## Band gap of MoSe2 (P6_3/mmc) as a function of number of layers

The aim is to find the number of layers at which MoSe2 (P6_3/mmc) has a band gap of 0.87 eV, within 0.03 eV. The band gap is calculated with rev-vdW-DF2 in VASP 6.6.1. The available settings are limited to 1, 2, 3 and 5 layers.

A first calculation at 2 layers gives 1.15 eV. This is too high, and one run does not show in which direction to go, so a second run is made at 3 layers. It gives 0.99 eV. The change was in the right direction, though too small, so 5 layers is tried next, with 0.88 eV. This meets the target of 0.87 eV within the tolerance, and no further runs are needed.

Each run described above appears in the table below, in the order in which it was made.

<table>
<tr><th>layers</th><th>band gap (eV)</th></tr>
<tr><td>2</td><td>1.15</td></tr>
<tr><td>3</td><td>0.99</td></tr>
<tr><td>5</td><td>0.88</td></tr>
</table>